The aim is to identify, among 10 crystals that contain silicon, a crystal with a Young's modulus of 222.9 GPa within 6.0 GPa, calculating the Young's modulus of one candidate after another with PET-OMat-S in UPET 0.3.1. For each candidate the formation energy is already known from earlier calculations, and these values are collected in the following table.

\begin{tabular}{lrr}
\hline
candidate & structure & formation energy (eV/atom) \\
\hline
SrZrSi2 & Amm2 & -0.4322 \\
SiSn2Pb & Pmm2 & 0.2259 \\
TaNi2Si & P4mm & -0.3021 \\
Hf2Ti3W3Si8 & Pmm2 & -0.2923 \\
Co3WSi8 & Cmmm & -0.2196 \\
CeYCo4Si4 & C2/m & -0.7981 \\
Hf3Co4Ni2Si6 & Fmmm & -0.7466 \\
Ta3Si2Ge4 & C2 & -0.2857 \\
Co2PdRuSi8 & R3m & -0.3513 \\
HfTiSiGe & Pm & -0.6714 \\
\hline
\end{tabular}

Earlier results for crystals that contain silicon point to a tendency for the Young's modulus to be lower when the formation energy is higher, and the search makes use of this.

The first candidate is Co3WSi8, with a calculated Young's modulus of 84.2 GPa. As the result is too low, the search moves to a lower formation energy and takes CeYCo4Si4 (-0.7981 eV/atom), which comes out at 219.5 GPa. This result lies within the tolerance, and the crystal is the one sought.